Which of 13 sheets that contain iodine has an energy above the bulk of 0.18 J/m², within 0.01 J/m²? Candidates are calculated one by one with PBE+D3(BJ) in Quantum ESPRESSO.

For each candidate, mean nearest-neighbour distance is already known from earlier calculations:

```
candidate          form  mean nearest-neighbour distance (Å)
AgI        single layer                               2.9013
Be2PI          2 layers                               2.1713
LiInI2Br2  single layer                               2.7688
MgIBr          3 layers                               2.7733
BiTeI      single layer                               3.1185
Zn2PI      single layer                               2.4067
HgI2           5 layers                               2.8371
BiSbI6     single layer                               3.0459
LaCI           2 layers                               2.3590
PbI2           4 layers                               3.2391
LaI3       single layer                               3.1683
LiIO4      single layer                               1.8363
MgI2           2 layers                               2.9156
```

Among sheets that contain iodine, earlier results link a larger mean nearest-neighbour distance to a lower energy above the bulk in most cases. The search uses this to pick the next candidate.

Starting with LiIO4, the energy above the bulk comes out as 0.37 J/m². Result too high. Next candidate HgI2, mean nearest-neighbour distance 2.8371 Å, larger than before. Result 0.24 J/m². This is too high, so a crystal with a larger mean nearest-neighbour distance comes next: LaI3, whose mean nearest-neighbour distance is 3.1683 Å. It gives 0.19 J/m². This crystal is the one the search was looking for.